At which pressure does the density of Si2SnC (Pmm2) come to 4.584 g/cm³, within 0.020 g/cm³? Calculations with PBE in the unnamed code are used to answer this. Calculations are available only at the following settings: 0, 3, 6, 9 and 12 GPa.

The first setting tried is 0 GPa, and the value there is 4.379 g/cm³.

Because pressure raises the density, a value that is too low points the search towards 6 GPa, where the result is 4.628 g/cm³.

With the target bracketed by 0 GPa and 6 GPa, the next setting is 3 GPa, which lies between them. The value there is 4.509 g/cm³.

The target of 4.584 g/cm³ is bracketed by the neighbouring settings 3 GPa and 6 GPa, but neither result lies within the tolerance. The closest is 6 GPa, which gives 4.628 g/cm³. A linear interpolation between the two results suggests that the target would be reached at around 4.9 GPa. No setting is therefore selected.